Using SevenNet-l3i5 in SevenNet 0.13.0, we searched for the thickness of a film with (110) faces at which ScNiSb (half-Heusler) has a mean nearest-neighbour distance of 2.6183 Å, within 0.0010 Å. Only 6.4, 10.7, 14.9 and 19.2 Å are available as settings for the runs.

We started at 14.9 Å. This gives 2.6255 Å. This is too high. To find the direction, we made a second run at 6.4 Å, which gives 2.6045 Å.

The results at 6.4 Å and 14.9 Å bracket the target. A run at 10.7 Å, between them, gives 2.6181 Å. This lies within the tolerance, which ends the search after three runs.